**Determination of the shear strain between [100] and [001] at which Ti2CuMo9 (C2/m) attains a specified mean nearest-neighbour distance**

At which shear strain between [100] and [001] does the mean nearest-neighbour distance of Ti2CuMo9 (C2/m) come to 2.670 Å, to within 0.001 Å? This is answered here by SevenNet-0 calculations using SevenNet. Calculations are available only at the settings 0, +1.12, +2.25 and +3.38 %.

The first run, at 0 %, gives 2.689 Å. At the outermost setting used in the first run, the value came out too high, which leaves only the settings on one side. Of these, +1.12 % is taken next and gives 2.684 Å. On a straight line through the last two results the target lies near +4.3 %. This is approximated by +3.38 %, which gives 2.670 Å. The result agrees with the target, 2.670 Å, to within the tolerance. The search is therefore stopped.